At what pressure is the volume per atom of Co3Rh (P-6m2) equal to 10.9 Å³, within 0.1 Å³? We settle this with CHGNet 0.3.0 calculations in the chgnet package. In this set of calculations, runs are possible at 0, 5, 10 and 20 GPa and nowhere in between.

The first run, at 0 GPa, gives 12.0 Å³. The current value is too high. From physics, pressure lowers the volume per atom, so the search moves on to 5 GPa. The result is 11.6 Å³. From a linear estimate, the target should lie near 13.7 GPa. The closest setting available is 10 GPa, giving 11.4 Å³. Drawing a straight line through the last two results, we expect the target at about 22.5 GPa. At 20 GPa, the nearest setting we can use, the result is 10.9 Å³. That is within the tolerance, so the search ends here after four runs.